## Worked exercise: searching crystals that contain magnesium for a given minimum direct gap

Calculations with r2SCAN-L in VASP, one candidate at a time, are used to find which of 11 crystals that contain magnesium has a minimum direct gap of 1.117 eV, within 0.100 eV.

The table below lists the formation energy for each candidate, taken from earlier calculations.

```
candidate  structure  formation energy (eV/atom)
Mg2AlCuS4      I-42m                     −1.2631
MgS           P6_3mc                     −1.5991
MgHgTe2        I-42d                     −0.5537
Ca2MgTe3          Cc                     −1.3684
MgS         wurtzite                     −1.6062
MgZnO2         P-4m2                     −2.1869
MgS        NiAs type                     −1.5920
MgSc2O4          R3m                     −3.3969
MgHgS2         I-42d                     −0.8742
MgZrN2          P3m1                     −1.4802
Ca2MgS3           Cc                     −1.8966
```

Since earlier results for crystals that contain magnesium show the minimum direct gap mostly falling as the formation energy rises, we choose candidates with this in mind.

A calculation for MgSc2O4 comes first and yields 3.455 eV.

This is too high, so we turn to a crystal with a higher formation energy: Ca2MgS3, with −1.8966 eV/atom. It gives 3.899 eV.

Here the guide fails, since Ca2MgS3 moved away from the target. The formation energy is only part of the story, so we keep searching. Since the value is too high, we look for a higher formation energy. MgHgS2, at −0.8742 eV/atom, gives 1.502 eV.

The linear estimate from the last two results is a formation energy of about −0.7100 eV/atom. We take MgHgTe2, whose formation energy of −0.5537 eV/atom is nearest, and obtain 1.098 eV.

That matches the target of 1.117 eV, and the search is complete.